## Reaching a set mean nearest-neighbour distance in PtBiSb (R3) by changing the biaxial strain in the (0001) plane

The question is at which biaxial strain in the (0001) plane the mean nearest-neighbour distance of PtBiSb (R3) reaches 2.714 Å, within 0.001 Å. We answer it with PET-MAD-S 1.6 calculations in UPET 0.3.1. Only -1.5, -1, -0.5 and 0 % are possible settings for a run here.

We start at 0 % and get 2.730 Å.

So far the result is too high. The physics helps here: stretching a crystal usually moves its atoms apart. Following that, we run -0.5 % and obtain 2.722 Å.

A straight line through the last two runs reaches the target at about -1.00 %. The nearest available setting is -1 %, and it gives 2.714 Å.

That lands within the tolerance around the target 2.714 Å, and we stop.